# Searching crystals that contain tin for a given maximum zone-centre phonon frequency without LO shift

Among 12 crystals that contain tin, we seek a maximum zone-centre phonon frequency without LO shift of 434 cm⁻¹, within 20 cm⁻¹. Each trial is one MACE-MPA-0 calculation in MACE 0.3.16.

The candidates, with their known mean atomic mass:

| candidate | structure | mean atomic mass (u) |
|---|---|---|
| Ni3Sn2Bi2 | Cm | 118.8 |
| SnP2 | Pa-3 | 60.2 |
| Mg2HfSnO6 | P4/mmm | 44.2 |
| SrTiSnPbS6 | F-43m | 65.4 |
| NbSi4SnC4 | Imm2 | 37.2 |
| Si9Sn5 | R3m | 60.5 |
| SnO2 | rutile | 50.2 |
| Cd4SiSnO8 | F-43m | 51.7 |
| SrAlSn | P6_3/mmc | 77.8 |
| Si7Sn5 | P3m1 | 65.8 |
| Zr2HfSnO8 | P-4m2 | 50.6 |
| InAg6Sn | P-6m2 | 110.1 |

Earlier results for crystals that contain tin show mean atomic mass and maximum zone-centre phonon frequency without LO shift mostly moving in opposite directions: a higher mean atomic mass, a lower maximum zone-centre phonon frequency without LO shift. The next candidate is chosen accordingly. Candidate 1 is Ni3Sn2Bi2, which gives 192 cm⁻¹. Since the value is too low, SrAlSn follows, its mean atomic mass being lower at 77.8 u. It yields 271 cm⁻¹. The result is below the target, so we move to a lower mean atomic mass and take SnP2, at 60.2 u. Result: 432 cm⁻¹. SnP2 gives 432 cm⁻¹, close enough to 434 cm⁻¹. Three runs were needed.